**Search among crystals of space group I-4m2 for a target minimum direct gap**

Starting from 12 crystals of space group I-4m2, candidates were calculated one by one with PBEsol in VASP to find one with a minimum direct gap of 4.11 eV, within 0.10 eV. The table below lists the mean nearest-neighbour distance of the candidates, taken from earlier calculations.

```
candidate	mean nearest-neighbour distance (Å)
Mg3ZnCd4Te8	2.7441
B3SbP2	2.0246
Al5Sb2P3	2.4507
Cd3Hg2S5	2.5332
SiGeO4	1.7965
Al3SbP2	2.4366
HfTiSiSnO8	1.8193
Ga3SbP2	2.4230
B3AsP2	1.9809
Cd2HgSeS2	2.5532
Si2SnC3	1.9472
BeCd2Te2S	2.5060
```

For crystals of space group I-4m2, earlier results indicated that the minimum direct gap is mostly smaller where the mean nearest-neighbour distance is larger. This was used to pick candidates. The search started from HfTiSiSnO8, which gave 2.81 eV. Being too low, this pointed to a crystal with a smaller mean nearest-neighbour distance. The choice was SiGeO4, with 1.7965 Å, and it gave 4.13 eV. This crystal met the target of 4.11 eV and was therefore the one sought.